The aim is to find, among 11 films that contain scandium, one with an ionisation energy of 5.63 eV (tolerance 0.08 eV). Each candidate is calculated in turn with revTPSS in VASP. All crystal structures had been relaxed with PBE before these calculations. From earlier calculations, the candidates have the following band gaps:

```
candidate	crystal structure	film	band gap (eV)
Lu2Sc2SeO5(001)	–	12 Å, Se at the surface	0.53
MgScGaO4(11-20)	R3m	5.0 Å	3.13
YSc2InN4(110)	–	10 Å, In at the surface	0.40
YSc2AlN4(110)	–	10 Å, Al at the surface	0.44
LuScO3(001)	–	12 Å, O at the surface	4.05
YScInN3(110)	I4mm	9.5 Å	0.78
YSc4N5(010)	Immm	6.9 Å	0.19
ScGaN2(010)	Pmmn	6.7 Å	1.66
YSc2In2N5(110)	I4mm	9.4 Å	0.41
Sc2GaN3(10-10)	P-3m1	10.9 Å	1.08
YSc2GaN4(110)	–	10 Å, Ga at the surface	0.29
```

Following earlier results for films that contain scandium, in which a larger band gap mostly came with a higher ionisation energy, the choice is made accordingly.

1. For Sc2GaN3(10-10), the first candidate, the result is 4.27 eV.
2. Since the value is too low, we pick MgScGaO4(11-20) with its larger band gap (3.13 eV) and obtain 5.63 eV.

This lies close enough to the target of 5.63 eV, which makes this crystal the answer.